For MnGeO4 (Cmmm), the question was at which shear strain between [001] and [010] its mean nearest-neighbour distance would equal 1.889 Å, within 0.001 Å. It was answered with PBE calculations run in VASP. The settings open to the runs were limited to 0, +1.5, +3 and +4.5 %.

The first run, at 0 %, gave 1.892 Å. Because the first run had already used an extreme setting and its value was too high, the search could only move in one direction. The next run used +1.5 %, which gave 1.889 Å. The result matched the target of 1.889 Å within the tolerance, and no further runs were made.